# On the choice of pressure that gives InP (zinc blende) a desired band gap

The question here is at which pressure the band gap of InP (zinc blende) reaches 0.664 eV, within 0.020 eV, and calculations with PBEsol in Elk are used to answer it. Only the settings 0, 1.5, 3 and 6 GPa are open to calculation, which means that the value in question has to be located within this fixed set.

The first run, at 0 GPa, gives 0.561 eV. Since the first run used a boundary setting and fell short of the target, there was no choice about the direction in which to proceed. The following run, with 1.5 GPa, gave 0.675 eV. With this value inside the tolerance, the search comes to an end.